Of 11 crystals of space group Pmm2 that contain nitrogen, which reaches a shear modulus of 221.39 GPa, within 5.00 GPa? Calculations with PET-OMat-S in UPET 0.3.1 answer this, one candidate at a time. The table gives the volume per atom of every candidate from earlier calculations.

| candidate | volume per atom (Å³) |
|---|---|
| ZrVN2 | 10.48 |
| Nb7MoN8 | 10.81 |
| AlGaSbN | 18.98 |
| Hf3V5N8 | 9.79 |
| W3Mo5N8 | 10.15 |
| TiV2WN4 | 9.34 |
| WMoN2 | 10.26 |
| Y2Sc3In3N8 | 12.92 |
| Hf3Ta5N8 | 11.05 |
| VMoN2 | 9.42 |
| Hf3Nb5N8 | 11.19 |

Among crystals of space group Pmm2 that contain nitrogen, those with a larger volume per atom have mostly had a lower shear modulus in earlier results, and the search uses this. The first candidate is WMoN2, with a shear modulus of 133.22 GPa. The result lies below the target, so VMoN2 is tried next, as its volume per atom is smaller (9.42 Å³). It gives 196.87 GPa. The value falls short of the target, so the next candidate has a smaller volume per atom. TiV2WN4, at 9.34 Å³, gives 234.36 GPa. No candidate was found for the target of 221.39 GPa. The expected volume per atom lies between 9.34 Å³ and 9.42 Å³, as set by the results and the search rule, and no untried candidate has a value there. TiV2WN4 came closest, with 234.36 GPa.